Biaxial strain in the (0001) plane needed for a given density in NaCNO (R3m)

The aim is to find the biaxial strain in the (0001) plane at which NaCNO (R3m) has a density of 1.975 g/cm³, within 0.006 g/cm³. Method: r2SCAN in VASP. The search is limited to -1, 0, +1 and +2 %, as runs at other settings are not possible.

A run at 0 % yields 1.957 g/cm³.

-1 % comes next, because stretching a crystal usually lowers its density and the value so far is too low. It gives 1.987 g/cm³. No setting meets the target. -1 % and 0 % are neighbours, and the target lies between their results, but neither is within the tolerance. The closest is -1 %, with 1.987 g/cm³. A straight line between the two results reaches 1.975 g/cm³ at about -0.6 %.